# Searching among crystals that contain barium for a given elastic constant C33

The goal is an elastic constant C33 of 106.3 GPa, to within 10.0 GPa, among 13 crystals that contain barium. Candidates are calculated one after another with PBEsol in SIESTA.

The volume per atom of each candidate is known from earlier calculations:

\begin{tabular}{lr}
\hline
candidate & volume per atom (Å³) \\
\hline
BaPb2P2 (P-3m1) & 30.378 \\
BaCd2P2 (P-3m1) & 24.827 \\
Ba2Mg (I4/mcm) & 45.397 \\
BaLiPdH3 (P6\_3/mmc) & 14.198 \\
Ba2PBr (R-3m) & 35.978 \\
BaHg2P2 (P-3m1) & 24.849 \\
BaPbP (P-6m2) & 31.242 \\
BaSrBiCl (P4/mmm) & 36.719 \\
Ba3Hf2PbO9 (P4/mmm) & 14.864 \\
BaNa2NCl (P4/mmm) & 23.820 \\
Ba2TiSbS6 (P-3m1) & 23.872 \\
Ba2ZrHfO6 (P4/mmm) & 14.545 \\
Ba3SeS2 (P-6m2) & 33.172 \\
\hline
\end{tabular}

Earlier results for crystals that contain barium show that those with a larger volume per atom mostly have a lower elastic constant C33. This guides the choice of candidates.

The calculation for Ba2ZrHfO6, the first candidate, yields 328.9 GPa. Since that is too high, BaSrBiCl, with a larger volume per atom of 36.719 Å³, is next. Result: 92.4 GPa. The linear estimate is a volume per atom of about 35.416 Å³. Of the remaining candidates, Ba2PBr comes closest with 35.978 Å³, and it gives 43.1 GPa. Against the rule of thumb, the value for Ba2PBr is further from the target. The volume per atom is clearly not the whole story. Since that is too low, BaPb2P2, with a smaller volume per atom of 30.378 Å³, is next. Result: 53.6 GPa. Since that is too low, BaHg2P2, with a smaller volume per atom of 24.849 Å³, is next. Result: 96.7 GPa. This crystal is the one sought, and the search ends here.